Using MACE-MPA-0 in MACE 0.3.16, we determine at which share of Sb replaced by P the density of YSb (rock salt) comes to 4.42 g/cm³, within 0.07 g/cm³. Calculations are available only at the following settings: 0, 33.3, 66.7 and 100 %.

Run one is made at 66.7 %. It gives 4.97 g/cm³. Too high so far. A second point is needed to see the direction, and the run at 100 % gives 4.37 g/cm³. This is close enough to 4.42 g/cm³ to stop, after two runs in total. Exactly 4.42 g/cm³ would lie at about 97.2 %, according to an interpolation between the runs.